Among 9 point defects in crystals that contain gallium, one with a substitution energy of 0.6 eV is wanted, to within 0.1 eV. The substitution energy is obtained for each candidate in turn with r2SCAN, using VASP. Earlier calculations provide the distance to the site's neighbours of every candidate, as listed in the following table.

```
candidate	crystal structure	defect	mean distance to neighbours (Å)
AlGa2In2Sb5	R3m	Cd-doped, cell of 40 atoms	2.7827
GaP	wurtzite	Zn-doped, cell of 36 atoms	2.3494
Ga2Te5	I4/m	Sn-doped, cell of 28 atoms	2.9069
AlGa3P4	P-4m2	Sb-doped, cell of 32 atoms	2.5546
Ga2InN3	P6_3mc	Sn-doped, cell of 36 atoms	2.1144
Ga2InAu2	P6_3/mmc	Cd-doped, cell of 30 atoms	2.8564
AlGa2SbAs2	P3m1	Cd-doped, cell of 24 atoms	2.6412
GaAlSb2	Pm	In-doped, cell of 24 atoms	2.7871
Ga4InN5	I-4	Se-doped, cell of 30 atoms	2.3809
```

The choice is guided by earlier results for point defects in crystals that contain gallium: within that group, those with a larger distance to the site's neighbours mostly show a lower substitution energy. First, Sn-doped Ga2InN3 is calculated, giving a substitution energy of 2.2 eV. Since the result exceeds the target, Sb-doped AlGa3P4 is chosen next for its larger distance to the site's neighbours of 2.5546 Å. Its value is 1.1 eV. Joining the last two results by a straight line gives a distance to the site's neighbours of about 2.7547 Å for the target. Cd-doped AlGa2In2Sb5, with 2.7827 Å, is the closest of those remaining and gives 0.6 eV. Being within the tolerance, this crystal satisfies the search, and no further candidates are examined.